The biaxial strain in the (0001) plane required for a given volume per atom of Ta2NbN3 (P-6)

The volume per atom of Ta2NbN3 (P-6) depends on the biaxial strain in the (0001) plane. The setting at which it reaches 11.377 Å³, within 0.030 Å³, is located here by calculations with PET-OMat-S in UPET 0.3.1. Only the settings -1.5, -0.75, 0, +0.75 and +1.5 % are accessible to calculation.

The search begins at 0 %, where the value obtained is 11.645 Å³.

The value obtained so far is too high. Since stretching a crystal usually gives it more volume, the next run is made at -1.5 %, which gives 11.388 Å³.

The result is thus close enough to the target, and the search is complete after two runs.